Setting biaxial strain in the (0001) plane so that MoSe2 (P6_3/mmc) has the wanted in-plane stress

This search concerns MoSe2 (P6_3/mmc): which biaxial strain in the (0001) plane gives an in-plane stress of 6.5 GPa, within 0.7 GPa? Each run is an LDA calculation in Quantum ESPRESSO. We can only run the calculations at -3, -1.5, +1.5 and +3 %.

The first run, at +1.5 %, gives 3.4 GPa. Because more stretching needs more tensile stress and the current value is too low, the next setting to try is +3 %. This yields 6.4 GPa. This meets the target of 6.5 GPa within the tolerance. The search is complete.